**Tuning the change in volume per atom of Ta6NbC7 (R-3m) by pressure**

This search looks for the pressure at which the change in volume per atom of Ta6NbC7 (R-3m) hits -2.9 % to within 0.1 %, using MACE-MPA-0 as implemented in MACE 0.3.16. Calculations can be done at 3, 6, 9 and 12 GPa, and at no other setting.

Our first setting is 3 GPa. It gives -0.8 %. The first run sat at one end of the available range and came out too high, so only settings on one side remain. The next run uses 6 GPa and gives -1.5 %. A linear estimate from the last two runs points to about 12.0 GPa. We run at the closest available setting, 12 GPa, and get -2.9 %. The result lies within the tolerance, and we stop the search at this point.